Pressure required for a given mean nearest-neighbour distance of Ta3NbO10 (Pm)

This section determines the pressure for which the mean nearest-neighbour distance of Ta3NbO10 (Pm) is 1.858 Å within 0.002 Å. All runs use PBEsol in the unnamed code. Runs are available at 0, 5, 10, 15 and 20 GPa and at no intermediate or further settings.

The first run, at 0 GPa, gives 1.893 Å. The result so far is too high. Since pressure usually brings the atoms closer together, the next run used 5 GPa, which gave 1.891 Å.

The change was in the right direction but too small. Going further, to 10 GPa, gives 1.881 Å. A linear estimate from the last two results gives about 21.5 GPa. The closest setting that can be used is 20 GPa, and it gives 1.859 Å. This is sufficiently close to the target of 1.858 Å, so the search ends after four runs.